# Which pressure gives Si (I-43m) the required mean nearest-neighbour distance

We search for the pressure that brings the mean nearest-neighbour distance of Si (I-43m) to 2.3510 Å within 0.0010 Å, using PBE in VASP. The available runs cover 0, 0.5, 1, 1.5 and 2 GPa and no settings in between.

Starting at 1 GPa, the result is 2.3467 Å. The current result is too low, and pressure usually brings the atoms closer together. The search therefore tries 0 GPa next and obtains 2.3569 Å.

A linear estimate from the last two results points to roughly 0.58 GPa, so the next run goes to 0.5 GPa, the closest available setting, and returns 2.3517 Å. The result lies within the tolerance, which ends the search after three runs.

The table below gives the full sequence of runs, in the order in which we made them.

```
pressure (GPa)  mean nearest-neighbour distance (Å)
1                                            2.3467
0                                            2.3569
0.5                                          2.3517
```